For 10 crystals of space group C2/m, the question is which one reaches a longitudinal speed of sound of 3.232 km/s within 0.200 km/s. One candidate after another is calculated with PET-OMAD-S, using UPET. The following table lists the mean nearest-neighbour distance of each candidate, known from earlier calculations.

| candidate | mean nearest-neighbour distance (Å) |
|---|---|
| Li6H5F | 1.98 |
| YTlTeS | 2.92 |
| Hf3Ti4N7 | 2.14 |
| BaGe2Pb | 2.98 |
| Hf8C3N3 | 2.23 |
| VW2Si4Ge2 | 2.58 |
| CuAu3Sn4 | 2.71 |
| Zr3CN2 | 2.28 |
| Ta3Nb4N7 | 2.16 |
| Nb8CN7 | 2.19 |

Earlier results for crystals of space group C2/m show that those with a larger mean nearest-neighbour distance mostly have a lower longitudinal speed of sound, and this guides the choice.

For the first candidate, Li6H5F, the longitudinal speed of sound comes out as 9.645 km/s. The value is above the target. Moving to a larger mean nearest-neighbour distance, the search turns to BaGe2Pb (2.98 Å), which gives 2.796 km/s. The last two results, on a straight line, point to a mean nearest-neighbour distance near 2.92 Å. Among the candidates not yet calculated, YTlTeS (2.92 Å) lies nearest and gives 3.248 km/s. This crystal is therefore the one sought, and the search ends.